# The pressure at which NbBiO4 (I-4m2) attains a specified minimum direct gap

The minimum direct gap of NbBiO4 (I-4m2) is to be brought to 1.868 eV, within 0.010 eV, by adjusting the pressure. All runs use PBE in CP2K. The admissible settings are limited to 0, 5, 10, 15 and 20 GPa.

Starting at 0 GPa, the value obtained is 1.943 eV.

An extreme setting was used for the first run, and the resulting value exceeded the target. The remaining settings all lie on one side of it. Of these, 5 GPa came next and gave 1.863 eV.

This lies within the tolerance, and the search ends here.

Interpolation between the calculated points gives about 4.69 GPa for a value of exactly 1.868 eV.